Task: find which of 11 crystals that contain oxygen has a band gap of 5.1 eV, within 0.1 eV. Band gap calculated one candidate at a time with PBE in VASP. Crystal structures were relaxed with r2SCAN before these calculations.

Table of candidates with mean atomic mass, known in advance:

```
candidate,mean atomic mass (u)
SiGeSn2O8 (P1),38.8
CdHClO (P6_3mc),41.2
SnPbO3 (Cmcm),74.8
Ca2WTeO8 (I-4),43.3
BaSrTi2O6 (P4/mmm),41.7
ZrHfTiSiO8 (P2),39.5
SiGeO4 (P2_1/c),27.5
KClO3 (R3m),24.5
ZrO2 (P4_2/nmc),41.1
AuO2 (fluorite),76.3
ZrSiO4 (I4_1/amd),30.6
```

Previous results for crystals that contain oxygen: higher mean atomic mass, mostly smaller band gap. Used to order the candidates.

Began with CdHClO, which gives 2.5 eV.

Below target, so lower mean atomic mass next: KClO3, mean atomic mass 24.5 u, gives 5.1 eV.

This crystal fits. No further candidates checked.